## A search among crystals that contain gallium for a given minimum direct gap

We searched among 14 crystals that contain gallium for one with a minimum direct gap of 1.91 eV, within 0.10 eV, calculating the minimum direct gap with PBE in GPAW for one candidate at a time. The crystal structures used in these calculations had been relaxed beforehand with PBEsol.

Each candidate's mean atomic mass was known beforehand and is given in the table below.

```
candidate,mean atomic mass (u)
ScAl2GaN4 (P-42m),28.1
GaInP2 (Pmn2_1),61.6
Ga2InN3 (C222_1),49.4
YAlGa2O6 (R3),35.1
Ga2In2AsP3 (Pmm2),67.1
Y2GaN3 (P3m1),48.3
Ga2In2SiO8 (C2/m),40.4
Al2GaIn3Sb6 (Cm),99.9
Ga7AsP6 (Cm),53.5
Al2GaInO6 (Cm),33.5
AlGa2BN4 (Cm),29.2
ZnGa2GeO6 (I4/m),37.3
AlGa2BN4 (Pm),29.2
YGaInN3 (C2/m),52.6
```

The choice of candidates was guided by earlier results for crystals that contain gallium, in which a higher mean atomic mass mostly goes together with a smaller minimum direct gap.

1. The initial calculation, for Ga2InN3, gives 0.87 eV.
2. The value falls short of the target, and we therefore selected Al2GaInO6, whose mean atomic mass of 33.5 u is lower. Its calculation gives 2.80 eV.
3. A straight line through the last two results puts the target at a mean atomic mass of about 40.8 u. Of those left, Ga2In2SiO8 comes nearest (40.4 u), and it gives 1.87 eV.

The crystal thus meets the target of 1.91 eV within the tolerance and is the one the search was aimed at.